Which of 12 crystals of four elements has a formation energy within 0.0900 eV/atom of -0.4443 eV/atom? Candidates are calculated one by one with r2SCAN in VASP.

Each candidate's mean atomic mass is known beforehand and is given in the table below.

| candidate | mean atomic mass (u) |
|---|---|
| Ta2Nb2CrN5 (P-6m2) | 66.97 |
| Mg2CdSe2S (Imm2) | 58.50 |
| Ba2ScBiO6 (P4/mmm) | 62.46 |
| InCdS2Cl (P2/m) | 65.36 |
| Lu2TaNbO8 (I-4m2) | 62.65 |
| CsSnBrCl2 (P4/mmm) | 80.48 |
| ZrNb2GeO8 (I-42m) | 39.80 |
| Mg2Cd4Te5S (Cm) | 97.36 |
| BePbTeC (I2_12_12_1) | 88.96 |
| Ba10Al10InBi (Pmm2) | 89.41 |
| SnPb2Te2S (P-3m1) | 136.73 |
| Al5AsP3N (R3m) | 31.68 |

The choice is guided by earlier results for crystals of four elements: a higher formation energy is mostly found where the mean atomic mass is higher. The search starts with ZrNb2GeO8, which gives -2.7385 eV/atom. Below target. Next is Ba10Al10InBi, chosen for its higher mean atomic mass (89.41 u), with the result -0.4396 eV/atom. The result matches the target of -0.4443 eV/atom within the tolerance, so this crystal is the one sought.